AlIn3P4 (P-43m): the biaxial strain in the (001) plane that gives a strain normal to the plane of -2.94 % within 0.30 % is sought. Each run uses WC in GPAW. The grid of settings is fixed at -2.4, -1.2, +1.2 and +2.4 %, so every run has to use one of these.

First run at -2.4 % gives 2.61 %. As a crystal that is stretched in a plane usually gets thinner across it, a value that is too high calls for a step toward -1.2 %. That run gives 1.32 %.

The last two runs put the target at about +2.8 % on a straight line. The closest setting, +2.4 %, gives -2.74 %. This is within tolerance of the target, so the search ends.

The table gives all runs described here, in chronological order.

```
strain (%)  normal strain (%)
-2.4                     2.61
-1.2                     1.32
2.4                     -2.74
```